Searching crystals that contain phosphorus for a chosen minimum direct gap

One by one, 10 crystals that contain phosphorus can be calculated with HSE06 in VASP. The question is which of them has a minimum direct gap of 0.8 eV, within 0.1 eV. The structures themselves come from an earlier relaxation with PBE.

What is known in advance is the mean atomic mass of each candidate, given in the following table.

```
candidate        mean atomic mass (u)
Al8As7P (Pm)                       48
AlInAsP (R3m)                      62
Al3SbAsP (Imm2)                    51
Ga3InP4 (P3m1)                     56
Mn2PI (Cm)                         67
AlTlAsP (P3m1)                     84
Mg2PCl (P3m1)                      29
In4AsP3 (Amm2)                     78
K3P (P6_3/mmc)                     37
B3SbP2 (P3m1)                      36
```

Within crystals that contain phosphorus, earlier results link a higher mean atomic mass to a smaller minimum direct gap in most cases. That link steers the choice.

For Al8As7P, the first candidate, the result is 2.1 eV. The result lies above the target. We move to a crystal with a higher mean atomic mass, In4AsP3 (78 u), and get 0.9 eV. The value lies within the tolerance, which makes this crystal the answer to the search.